**Matching a desired mean nearest-neighbour distance across crystals that contain aluminium**

To find which of 10 crystals that contain aluminium reaches a mean nearest-neighbour distance of 2.0274 Å within 0.0100 Å, the candidates are calculated one after another with the unnamed code at the PBE level.

The table below gives the mean atomic mass of each candidate, which is known beforehand.

```
candidate	mean atomic mass (u)
BeAl2O4 (P2_1/m)	18
ScAlIn2N4 (C2)	45
Al2SnPbO6 (P4/mmm)	48
YScAl3GaN6 (C2)	31
YSc2Al2N5 (R3m)	30
ScAlCu2O4 (P-3m1)	33
Mn2AlO4 (I4_1/amd)	29
AlGaO3 (Cm)	29
LuAlO3 (R-3c)	50
SrAl2 (cubic Laves)	47
```

Since earlier results for crystals that contain aluminium show that those with a higher mean atomic mass mostly have a larger mean nearest-neighbour distance, the mean atomic mass of each candidate offered a guide to where its mean nearest-neighbour distance would lie.

Mn2AlO4 is taken as the first candidate and yields 1.8661 Å. Because the last value is too low, ScAlCu2O4 is chosen next for its higher mean atomic mass of 33 u, yielding 1.9004 Å. On a linear estimate from the two latest results, the target corresponds to a mean atomic mass of roughly 48 u, so Al2SnPbO6 (48 u), the closest of those left, is calculated next and yields 2.0213 Å. The crystal thus satisfies the requirement, and the search concluded after three runs.